# Searching films that contain osmium for a chosen work function

We search 12 films that contain osmium for a work function of 5.100 eV, within 0.070 eV, calculating one candidate at a time with PBEsol in VASP. Earlier calculations give the mean nearest-neighbour distance of each candidate:

| candidate | crystal structure | film | mean nearest-neighbour distance (Å) |
|---|---|---|---|
| OsB2(100) | Pmmn | 4.3 Å | 1.88 |
| BeOs4Si2Ge(110) | – | 8 Å, Ge at the surface | 2.45 |
| BeCdOs4Si2(110) | – | 8 Å, Cd at the surface | 2.47 |
| TaAlOs2(110) | Heusler | 8.7 Å | 2.60 |
| Os3Bi2Sb4(100) | – | 9 Å, Bi at the surface | 2.59 |
| LuOs2Si2(100) | I4/mmm | 4.1 Å | 2.51 |
| Os3Sb4P2(100) | – | 9 Å, P at the surface | 2.42 |
| OsSi(001) | P2_13 | 9.5 Å | 2.37 |
| YOs2(10-10) | P6_3/mmc | 4.5 Å | 2.65 |
| OsSbS(001) | P2_1/c | 11.6 Å | 2.38 |
| BeOs2Si(110) | – | 8 Å, Be at the surface | 2.45 |
| Al4RuOs(100) | C2/m | 4.2 Å | 2.59 |

Among films that contain osmium, a larger mean nearest-neighbour distance mostly goes with a smaller work function, according to earlier results. This guides our next pick.

For OsSi(001), our first candidate, the work function is 4.960 eV. Since the value lies below the target, we move to a smaller mean nearest-neighbour distance and take OsB2(100), at 1.88 Å. It yields 5.110 eV. The result lies within the tolerance of the target, which makes this the crystal we seek.